Looking through films with (10-10) faces for the right minimum direct gap

Among 8 films with (10-10) faces, I looked for one with a minimum direct gap of 3.5 eV, within 0.1 eV, calculating one at a time with r2SCAN+rVV10 in the unnamed code.

I have listed the mean nearest-neighbour distance for every candidate below, as known from earlier calculations.

```
candidate	crystal structure	film	mean nearest-neighbour distance (Å)
Al4SbAs3(10-10)	–	14 Å, Sb at the surface	2.46
ZrGe2O6(10-10)	P-31m	12.7 Å	1.86
AlInO3(10-10)	P6_3/mmc	5.6 Å	1.89
K2Ge2Pb2O7(10-10)	P-3	10.0 Å	1.95
CdS(10-10)	wurtzite	10.7 Å	2.48
Al4As3N(10-10)	–	14 Å, N at the surface	2.25
AlP(10-10)	wurtzite	10.0 Å	2.32
Ba4CdHgSn2(10-10)	R-3m	3.5 Å	3.36
```

Among films with (10-10) faces, a larger mean nearest-neighbour distance has mostly gone with a smaller minimum direct gap in earlier results. That steered which candidate I picked next.

I started with Al4SbAs3(10-10), which gave 1.1 eV. With the result too low, ZrGe2O6(10-10) came next because of its smaller mean nearest-neighbour distance (1.86 Å). It gave 3.5 eV. This one fits, and the search ended after two runs.